Finding the biaxial strain in the (0001) plane that gives CaCN2 (R-3m) a chosen bulk modulus

We want to find the biaxial strain in the (0001) plane at which CaCN2 (R-3m) has a bulk modulus of 69 GPa, give or take 1 GPa. To get there we run PBEsol calculations in Quantum ESPRESSO 7.5. The settings we can run are -0.75, 0, +0.75 and +1.5 %, and those are the only ones available to us.

The first run is at 0 %, and it gives 75 GPa. That is too high, and from one run we can't tell which way to go. So we try -0.75 % as well, which gives 78 GPa.

If we draw a straight line through the last two points, it hits the target near +1.50 %. So we run at +1.5 %, the closest available setting, and get 69 GPa. That falls within the tolerance, so we are done.